The Debye temperature of Pd (fcc) was calculated with Quantum ESPRESSO at the PBEsol level for several values of the share of Pd replaced by Ru, until a value of 393.2 K was reached within 10.0 K. The search is limited to the values 0, 25, 50, 75 and 100 %, at which calculations can be performed.

At 50 %, a value of 446.7 K was obtained.
As the result exceeded the target and one run does not indicate the direction, a second calculation was performed at 0 %, yielding 285.4 K.
Linear estimation from the last two runs gives approximately 33 %. The calculation was therefore performed at 25 %, the nearest setting available, and gave 391.7 K.
This result agrees with the target within the tolerance, so that no further runs were required.